Tuning the change in volume per atom of AlAuTeSe (Pmm2) through the pressure

The pressure is varied until the change in volume per atom of AlAuTeSe (Pmm2) lies within 0.400 % of -13.039 %. The change in volume per atom is obtained with PBE+D3(BJ) in VASP. Only the settings 2, 4, 6 and 8 GPa are available for calculation.

The first run, at 6 GPa, gives -11.003 %. The result is above the target. A second run at 4 GPa is needed to find the direction. It gives -8.308 %.

A linear estimate from the last two runs places the target near 7.5 GPa. The run at 8 GPa, the nearest available setting, gives -13.246 %. This result matches the target of -13.039 % within the tolerance. The search ends here, after three runs.